We searched for the biaxial strain in the (0001) plane that brings the Fermi velocity of Co3Pd (R-3m) to 3.02 ×10⁵ m/s within 0.01 ×10⁵ m/s, using PBEsol in VASP 6.6.1. The calculations are limited to -3, -2, -1 and 0 %.

At 0 %, the starting value is 2.98 ×10⁵ m/s. Since the first run was already at an end of the range and came out too low, all remaining settings lie on one side. -1 % is next and gives 3.05 ×10⁵ m/s. Neither -1 % nor 0 %, which are neighbours among the available settings, gives a result within tolerance, although 3.02 ×10⁵ m/s lies between the two. The nearest result is 3.05 ×10⁵ m/s, from -1 %. Interpolating linearly gives about -0.6 %.